# Finding the pressure at which H2C6S2I2O (P-1) reaches a chosen lattice parameter a

The aim is a lattice parameter a of 6.601 Å for H2C6S2I2O (P-1), within 0.020 Å, by changing the pressure. Each setting was calculated with r2SCAN+D3(BJ), using the unnamed code. Keep in mind that we can only run the calculations at 0, 1.5, 3 and 4.5 GPa, so the answer has to be one of those settings.

A first run at 1.5 GPa gives 6.707 Å. The current result is too high, and pressure usually shortens the lattice parameters. Putting those two together, the next setting to try was 3 GPa. It gave 6.591 Å. This result is within the tolerance, which ends the search.